I wanted to know at which biaxial strain in the (001) plane the density of KIr4O8 (I4/m) reaches 10.024 g/cm³, within 0.030 g/cm³. I answered this with calculations using PET-OMAD-S in UPET. Calculations are possible at -3, -2, -1 and 0 % only, and at no other setting.

I started at -3 %, which gives 10.441 g/cm³. The current value is too high. From physics, stretching a crystal usually lowers its density. The next setting is therefore -2 %, and there the value is 10.263 g/cm³. Drawing a straight line through the last two points puts the target at about -0.7 %. At -1 %, the closest available setting, the result is 10.092 g/cm³. The change went the right way but fell short. Going further, to 0 %, gives 9.930 g/cm³. The target of 10.024 g/cm³ lies between the results for -1 % and 0 %, two neighbouring settings, but neither result is within the tolerance. The closer of the two is -1 %, with 10.092 g/cm³. A straight line between the two results reaches 10.024 g/cm³ at about -0.6 %.

All runs are collected in the following table in the order in which they were carried out.

```
strain (%)	density (g/cm³)
-3	10.441
-2	10.263
-1	10.092
0	9.930
```